# A search for a set band gap across crystals of three elements

Goal: pick, from 11 crystals of three elements, a crystal with a band gap of 4.491 eV within 0.200 eV. The band gap comes from PBE+D3 runs in CP2K, one candidate at a time. Before these runs, PBE relaxes each crystal structure.

Below, the table shows the mean atomic mass already available for all candidates.

```
candidate         mean atomic mass (u)
Si2CN4 (Aea2)                     17.7
InAgO2 (R-3m)                     63.7
Cs2LiCl3 (Cmcm)                   63.2
In2SbP (Pmm2)                     95.6
BSbP2 (P3m1)                      48.6
KAg3Se2 (C2/m)                    86.8
Si4SnC5 (P3m1)                    29.1
NaGe3P3 (Pmc2_1)                  47.7
GaB4P5 (Cm)                       26.8
Cd3CuO4 (C2/m)                    58.1
Mg3Cd2O5 (Immm)                   37.8
```

Earlier results for crystals of three elements show that a higher mean atomic mass mostly goes with a smaller band gap. This guides the choice of the next candidate. The search begins with GaB4P5. Its band gap comes out at 0.520 eV. That is too low, so the next candidate has a lower mean atomic mass: Si2CN4, at 17.7 u. It gives 4.365 eV. That result matches the target within the tolerance, and this crystal is the one the search looks for.